**Finding the strain along [010] under uniaxial stress that gives HfTaMoC3 (C2/c) the wanted uniaxial stress**

So here's the problem: for HfTaMoC3 (C2/c), what strain along [010] under uniaxial stress gives a uniaxial stress of 6.40 GPa, to within 0.60 GPa? We'll work it out with PET-MAD-S 1.6 calculations in UPET 0.3.1. We can only run the calculation at a fixed set of settings, namely -2, -1, +1 and +2 %.

At -2 %, the first calculation comes out at -6.09 GPa. The value so far is too low. We know that more stretching needs more tensile stress, so the next setting should lie on the side that corrects this. That points to -1 %, which gives -2.99 GPa. A linear estimate from the last two points puts the target near +2.0 %. So we go to +2 %, the closest available setting, and get 6.37 GPa. That is within the tolerance, so the search ends here, after three runs.